You wanted to know at which strain along [100] under uniaxial stress AlGaB2N4 (Amm2) has a volume per atom of 8.30 Å³, to within 0.01 Å³. I ran SevenNet-l3i5+D3(BJ) in SevenNet at several settings to find out. Only -1, 0, +1 and +2 % are available as settings for these runs.

The run at +2 % came first, with 8.35 Å³.

With the current value too high, and given that stretching a crystal usually gives it more volume, the sensible next step was +1 %. It produced 8.30 Å³. With 8.30 Å³ at +1 %, the target of 8.30 Å³ is reached, in two runs altogether.